**Finding the share of Te replaced by Se that sets the maximum zone-centre vibration frequency of CdTe (zinc blende)**

Worked exercise: using PBE in the unnamed code, determine the share of Te replaced by Se for which the maximum zone-centre vibration frequency of CdTe (zinc blende) equals 151.49 cm⁻¹ to within 2.00 cm⁻¹. Only the settings 0, 25, 50, 75 and 100 % can be computed. Intermediate values are not available.

We begin at 50 % and obtain 158.60 cm⁻¹. The value is above the target. One run alone does not show the direction to move in, so we try 100 % next and obtain 168.67 cm⁻¹. From a linear estimate, about 15 % should hit the target. The closest available setting is 25 %, and its result is 151.32 cm⁻¹. The value is now close enough to 151.49 cm⁻¹, and no further runs are needed.